We search 12 crystals of 5 elements for one with a minimum direct gap of 2.783 eV. A deviation of up to 0.200 eV is accepted. Each candidate is calculated in turn with PBE in VASP 6.6.1.

We know the mean atomic mass of each candidate in advance. The table shows these values.

| candidate | structure | mean atomic mass (u) |
|---|---|---|
| Be2TlBO3F2 | R32 | 35.5 |
| MgZnCd6Hg2Te10 | Pm | 122.1 |
| HfZn4Si2GeN8 | P1 | 42.6 |
| SrCaZrTiO6 | F-43m | 36.3 |
| K2SnPbICl5 | Pmmm | 70.8 |
| ScHfTiCuO6 | R3 | 43.1 |
| Zn4Cd2SnPbTe8 | Pm | 114.6 |
| BaSrZrSnO6 | I-4 | 53.1 |
| SrTiSnPbO6 | F-43m | 55.7 |
| NaZnP2HO7 | P-1 | 21.9 |
| CuAu2TeS3I | Cm | 101.0 |
| NaLi2ZrCuSe4 | P-42m | 56.4 |

We use a rule from earlier results for crystals of 5 elements. In these crystals, the minimum direct gap mostly falls as the mean atomic mass rises. So a higher mean atomic mass points to a smaller minimum direct gap.

1. The search begins with ScHfTiCuO6, which gives 1.280 eV.
2. This is below the target. A lower mean atomic mass should help. NaZnP2HO7 has a mean atomic mass of 21.9 u, and its result is 4.530 eV.
3. By a straight line through the last two results, the target lies near a mean atomic mass of 33.3 u. We take Be2TlBO3F2, whose mean atomic mass of 35.5 u is closest among those left. It gives 4.865 eV.
4. The value for Be2TlBO3F2 went away from the target. This contradicts the rule of thumb. The mean atomic mass is only part of the picture. The search goes on from here. Since the result is too high, the next candidate has a higher mean atomic mass. It is HfZn4Si2GeN8, whose mean atomic mass is 42.6 u. The calculation gives 2.725 eV.

This value is close enough to 2.783 eV. The search is complete after four runs.